# Search for the pressure that gives Nb3CS2 (P-3m1) the wanted lattice parameter c

Calculations with PET-OMat-S (UPET) were used to establish which pressure brings the lattice parameter c of Nb3CS2 (P-3m1) to 19.842 Å, with a tolerance of 0.020 Å. Only the settings 0, 3, 6, 9 and 12 GPa were accessible in the calculations.

Starting at 3 GPa, the calculation yields 20.089 Å. Given that pressure usually shortens the lattice parameters, and that the value so far is too high, the next setting is 6 GPa. It gives 19.995 Å.

Joining the last two runs by a straight line gives an estimate of about 10.9 GPa, and the closest setting that can be used, 12 GPa, gives 19.846 Å. At 12 GPa, the value of 19.846 Å agrees with 19.842 Å within the tolerance.